The volume per atom of Re2MoO9 (P4/mmm) as a function of biaxial strain in the (100) plane

We determine the biaxial strain in the (100) plane at which the volume per atom of Re2MoO9 (P4/mmm) reaches 13.71 Å³, within 0.05 Å³, using PBEsol calculations in VASP 6.6.1. Calculations are available only at -2, -1, 0, +1 and +2 %.

The calculation at 0 %, the starting point, gives 13.44 Å³. The value so far is too low. Since stretching a crystal usually gives it more volume, the next run used +1 %, which gave 13.68 Å³. This result lies within the tolerance, which ends the search after two runs.